**Which strain along [001] under uniaxial stress gives MgGeO3 (Pnma) the transverse strain we want?**

Using PBEsol in VASP 6.6.1, we search for the strain along [001] under uniaxial stress at which the transverse strain of MgGeO3 (Pnma) equals 0.8 % within 0.1 %. The settings you can choose from are -3, -1.5, +1.5 and +3 %, and nothing in between can be run.

Our first run is at −1.5 %. The result is 0.4 %. So far the value is too low. Since a crystal that is stretched in one direction usually shrinks across it, the next run uses −3 %, which gives 0.8 %. This lies within the tolerance of the target, so no further runs are needed.